# Search across crystals that contain calcium for a given band gap

This workflow searches 13 crystals that contain calcium for a band gap of 7.544 eV, accepting results within 0.200 eV. Each candidate is calculated in turn with SCAN in GPAW. The crystal structures were relaxed beforehand with PBE. Each candidate's mean atomic mass has already been determined and is shown in the following table.

| candidate | mean atomic mass (u) |
|---|---|
| CaAl2 (cubic Laves) | 31 |
| CaGa4O7 (C2/c) | 36 |
| Ca2Ag7 (Cmcm) | 93 |
| Ca4Cu2PbBi (R-3m) | 88 |
| SrCaSn2O6 (I-42m) | 46 |
| BaCaMg2Zn2 (Amm2) | 59 |
| CaF2 (fluorite) | 26 |
| SrCaHf2O6 (P4/mmm) | 58 |
| BaCaCl2F2 (R-3m) | 48 |
| SrCaTiSnO6 (I-4) | 39 |
| CaMgAsBr (Pmm2) | 55 |
| BaCaLiMgZn2 (Pm) | 57 |
| CaAl2Ga2O7 (P-1) | 29 |

The choice of candidate is guided by earlier results for crystals that contain calcium: in these, the mean atomic mass and band gap mostly move in opposite directions, so a higher mean atomic mass points to a smaller band gap.

First, CaAl2Ga2O7 is calculated, giving 3.718 eV. As the value falls short of the target, a crystal with a lower mean atomic mass is chosen next. This is CaF2, at 26 u, and the result is 7.674 eV. The value is close enough to 7.544 eV, so this is the crystal required.